To establish the biaxial strain in the (0001) plane that gives Co9Rh2Ir (P-62m) a density of 10.548 g/cm³, within 0.020 g/cm³, a series of MACE-MPA-0 calculations is run in MACE 0.3.16. Calculations are available only at 0, +0.75, +1.5 and +2.25 %.

Initially, a run is made at 0 %. It returns 10.666 g/cm³.

Stretching a crystal usually lowers its density, as is known. As the value so far is too high, the search continues with +0.75 %, which produces 10.555 g/cm³.

The result meets the target of 10.548 g/cm³ within the tolerance, so the search stops after two runs.